Which of 13 crystals that contain tin has a band gap of 0.49 eV, to within 0.09 eV? The band gap is obtained candidate by candidate from PBE calculations in CP2K. All structures had been relaxed with PBEsol prior to the calculations reported here.

Already known for all candidates is the mean atomic mass, shown in the table below.

```
candidate        structure  mean atomic mass (u)
Hf3SnO8               Cmmm                 65.18
ZrPdSn        half-Heusler                105.45
Zr2SnPb3O9            P4mm                 71.12
SnPbO3                P4mm                 74.78
SiGe2Sn               P3m1                 73.01
Li2WSnSe6               R3                 79.03
KLaSn2O6            P4/mmm                 51.14
Ca3SnO               Pm-3m                 50.99
Ta3SnTe6          P6_3/mcm                142.72
Si3Ge2Sn              Imm2                 58.04
PdPtSnSb              P3m1                135.49
Na2MoSnO6              R-3                 35.66
Mg4SiGeSn2N8            P1                 34.21
```

The choice of candidates rests on a trend seen in earlier results for crystals that contain tin, where a higher mean atomic mass mostly comes with a smaller band gap. The search begins with Zr2SnPb3O9, whose band gap comes out as 2.25 eV. As the result exceeds the target, the next candidate has a higher mean atomic mass. This is PdPtSnSb, at 135.49 u, which gives 0.00 eV. The value lies below the target. The search therefore moves to ZrPdSn, with a lower mean atomic mass of 105.45 u, and obtains 0.54 eV. This crystal thus meets the target of 0.49 eV within the tolerance and ends the search after three runs.